The task: find the shear strain between [110] and [001] at which Ca3PCl3 (Pm-3m) has a band gap of 1.94 eV, to within 0.01 eV. We compute with revTPSS in VASP. The set of possible settings consists of 0, +1.2, +2.4 and +3.6 % and nothing in between.

A first run at +2.4 % returns 1.87 eV.

Since the value is too low and the direction unknown, we add a run at 0 %. It returns 1.94 eV. With this run the target 1.94 eV is met within the tolerance. The search is complete after two runs.